## Finding the biaxial strain in the (001) plane that gives Al2Ga4SbAs4P (C2) a chosen mean nearest-neighbour distance

We want to find the biaxial strain in the (001) plane at which Al2Ga4SbAs4P (C2) has a mean nearest-neighbour distance of 2.4463 Å, with a tolerance of 0.0020 Å. To do this, we run PBEsol calculations in VASP at several settings. The calculations can only be run at the following settings: -2, -1, 0, +1 and +2 %.

We begin at -2 % and obtain 2.4270 Å.

The result so far is too low. Since stretching a crystal usually moves its atoms apart, the next setting should lie on the side that corrects this, so we ran -1 %, which gave 2.4361 Å.

The last two runs define a straight line, and it meets the target at about +0.1 %. Since 0 % is the nearest setting we can use, we run there and find 2.4450 Å.

This meets the target within the tolerance, and the search stops here. All together, three runs were made.